I looked for a crystal among 14 crystals of three elements with a formation energy of -2.92 eV/atom within 0.10 eV/atom, calculating one candidate at a time with PBEsol in CP2K 2026.2. The mean atomic mass of each candidate is already known and is listed below.

| candidate | mean atomic mass (u) |
|---|---|
| TiTaNb2 (Heusler) | 104 |
| La5ScO9 (R3) | 59 |
| W2SiB (P-6m2) | 102 |
| Cs4Au7Sn2 (R-3m) | 165 |
| MgSiO3 (C2/m) | 20 |
| NbSiP (P4/nmm) | 51 |
| ZrSiO4 (P2_12_12) | 31 |
| InAuO2 (R-3m) | 86 |
| SiSb2O7 (P6_3/m) | 38 |
| BaW2Se6 (C2/m) | 109 |
| VRuSi (half-Heusler) | 60 |
| CuAuSn2 (P-3m1) | 124 |
| Ta3B3N8 (P-6) | 49 |
| NbMoN2 (I4_1/amd) | 54 |

The choice of candidates rests on earlier results for crystals of three elements: those with a higher mean atomic mass mostly have a higher formation energy.

Ta3B3N8 comes first. The calculation gives -0.72 eV/atom. Too high. I moved to a lower mean atomic mass with ZrSiO4 (31 u), which gives -2.93 eV/atom. So this crystal is the one that was wanted, and no further candidates need to be checked.